## Which thickness of a film with (110) faces gives ZnS (zinc blende) the minimum direct gap we want?

Calculations with revPBE+D3, run in GPAW, are used here to find the thickness of a film with (110) faces that brings the minimum direct gap of ZnS (zinc blende) to 2.886 eV within 0.020 eV. Structural relaxation was done beforehand, with PBE. Not every setting is open to calculation. Runs can be carried out at 3.8, 5.8, 7.7 and 9.6 Å only.

To begin with, a calculation at 7.7 Å yields 2.504 eV.

The value is below the target. With a single point the direction is unclear, so the next run is at 5.8 Å, giving 2.510 eV.

The last step went the right way but not far enough, so the next run goes further, to 3.8 Å. It gives 2.893 eV.

With that, the target of 2.886 eV is met within the tolerance after three runs.